Finding the biaxial strain in the (10-10) plane that sets the strain normal to the plane of Hf3N2 (R3m)

Calculations with PBEsol in SIESTA are used to locate the biaxial strain in the (10-10) plane at which the strain normal to the plane of Hf3N2 (R3m) equals -0.55 % to within 0.10 %. Runs are available only at -1.6, -0.8, +0.8 and +1.6 %.

At -0.8 %, the starting point, the result is 0.57 %. The last result is too high. Given that a crystal that is stretched in a plane usually gets thinner across it, the search continues with +1.6 %. The result there is -1.12 %.

A linear estimate from the last two runs puts the target near +0.79 %. The closest setting available is +0.8 %, and it yields -0.60 %. This is within the tolerance, and the search ends.

All runs are collected in the following table, in the order of calculation.

```
strain (%)	normal strain (%)
-0.8	0.57
1.6	-1.12
0.8	-0.60
```